I want to find the strain along [010] under uniaxial stress at which Al5Cu4Ag (C2/m) has a density of 5.709 g/cm³, to within 0.004 g/cm³. The runs use r2SCAN in VASP. Runs are possible only at the following settings: 0, +1.2, +2.4 and +3.6 %.

At +1.2 % the result is 5.681 g/cm³.

The value so far is too low. Since stretching a crystal usually lowers its density, the next run moves to 0 %, which gives 5.706 g/cm³. The target of 5.709 g/cm³ is now met within the tolerance, so the search ends after two runs.